Goal: among 9 crystals that contain tin, find one with an effective electron mass of 0.363 mₑ within 0.010 mₑ. Each candidate is calculated in turn with PBE using CP2K 2026.2. Structures used here were relaxed beforehand with r2SCAN. Known values of the band gap, from earlier calculations, for each candidate:

\begin{tabular}{lr}
\hline
candidate & band gap (eV) \\
\hline
SiGeSnO6 (P1) & 3.1 \\
SnSiO3 (P2/c) & 2.5 \\
SiGe2SnO8 (Pm) & 1.7 \\
KSn2BiO6 (Fm-3m) & 1.0 \\
BaHf2SnO6 (P4/mmm) & 2.8 \\
Ge2SnO6 (C222) & 2.7 \\
Si5SnC6 (Pm) & 0.9 \\
Sn3N4 (I-43d) & 0.4 \\
HfSi2SnO8 (Fmm2) & 3.6 \\
\hline
\end{tabular}

Among crystals that contain tin, earlier results show that a larger band gap mostly goes with a larger effective electron mass, and the choice follows this. For Si5SnC6, the first candidate, the effective electron mass is 0.282 mₑ. That is too low, so a crystal with a larger band gap is next: KSn2BiO6, whose band gap is 1.0 eV. It gives 0.256 mₑ. Contrary to the rule of thumb, KSn2BiO6 takes the result away from the target, showing that band gap is not the whole story. Searching continues. Since the result falls short of the target, SiGe2SnO8 follows, with a larger band gap of 1.7 eV, and yields 0.250 mₑ. Against expectation, SiGe2SnO8 lands further from the target. Clearly band gap alone does not decide, and the search continues. Since the result falls short of the target, SnSiO3 follows, with a larger band gap of 2.5 eV, and yields 0.362 mₑ. The search ends here, after four runs: this crystal meets the target, 0.363 mₑ.